Which of 12 crystals that contain oxygen has a density of 6.89 g/cm³, within 0.10 g/cm³? We calculate the density with PBEsol in VASP, one candidate at a time. Here is the mean atomic mass of each candidate, known before the search begins.

```
candidate	structure	mean atomic mass (u)
Na2PO8F	P3	19
TaAlO4	I-4m2	45
K2Zn6O7	P4_2/mnm	39
ZnCd3O4	Cmmm	58
SrCaHf2O6	P4/mmm	58
BaSrZrHfO6	P4mm	59
Mg2CuO3	P-3m1	27
BaLi2MgP2O8	P-3	26
ScBiO3	R3m	60
MgZn7O8	C2/m	38
Nb3RuO8	Immm	42
ZnCuO2	P-4m2	40
```

Earlier results for crystals that contain oxygen show that those with a higher mean atomic mass mostly have a higher density as well. We use this to guide the choice among the candidates.

Starting with Na2PO8F, we find a density of 1.72 g/cm³.

The result is below the target. We therefore move to a higher mean atomic mass and try ScBiO3 (60 u), which gives 6.94 g/cm³.

With that, this crystal meets the target of 6.89 g/cm³, and no further candidates need checking.